Which of 15 crystals that contain palladium has a maximum instantaneous d-shell moment of 0.95 μB, within 0.10 μB? Runs with PBEsol+DMFT in w2dynamics test one candidate at a time. Before these calculations, the structures had been relaxed with PBEsol. The calculations assume a paramagnet at 600 K.

Earlier calculations give the maximum lasting d-shell moment of each candidate. The table lists them.

```json
[
  {"candidate": "Co5Pd3 (Amm2)", "max. lasting moment of a d shell (μB)": 1.40},
  {"candidate": "HfAlPd2 (I4/mmm)", "max. lasting moment of a d shell (μB)": 0.02},
  {"candidate": "Cr2Pd5Pt (I4/mmm)", "max. lasting moment of a d shell (μB)": 3.95},
  {"candidate": "PdPtSe4 (P2_1/c)", "max. lasting moment of a d shell (μB)": 0.06},
  {"candidate": "Co2PdPt (Pmmm)", "max. lasting moment of a d shell (μB)": 1.56},
  {"candidate": "Co3Pd2 (P-3m1)", "max. lasting moment of a d shell (μB)": 1.23},
  {"candidate": "HfAlPd2 (Heusler)", "max. lasting moment of a d shell (μB)": 0.02},
  {"candidate": "Fe3Ni7PdPt (Pmmm)", "max. lasting moment of a d shell (μB)": 2.64},
  {"candidate": "PdSe2 (Pa-3)", "max. lasting moment of a d shell (μB)": 0.08},
  {"candidate": "Mn2PdPt (Pmmm)", "max. lasting moment of a d shell (μB)": 3.93},
  {"candidate": "HfPdSi (Pnma)", "max. lasting moment of a d shell (μB)": 0.02},
  {"candidate": "Pd2Si (antifluorite)", "max. lasting moment of a d shell (μB)": 0.02},
  {"candidate": "FeNiPd2 (P4/mmm)", "max. lasting moment of a d shell (μB)": 2.89},
  {"candidate": "PdSnF6 (R-3)", "max. lasting moment of a d shell (μB)": 1.83},
  {"candidate": "CoPd (R-3m)", "max. lasting moment of a d shell (μB)": 1.85}
]
```

Guide for the search: in earlier results for crystals that contain palladium, the maximum instantaneous d-shell moment is mostly larger where the maximum lasting d-shell moment is larger.

The first candidate, Cr2Pd5Pt, gives 4.11 μB. The last result is too high, so the search moves to a smaller maximum lasting d-shell moment. PdPtSe4 (0.06 μB) gives 0.87 μB. It meets the target of 0.95 μB within the tolerance. The search stops after two runs.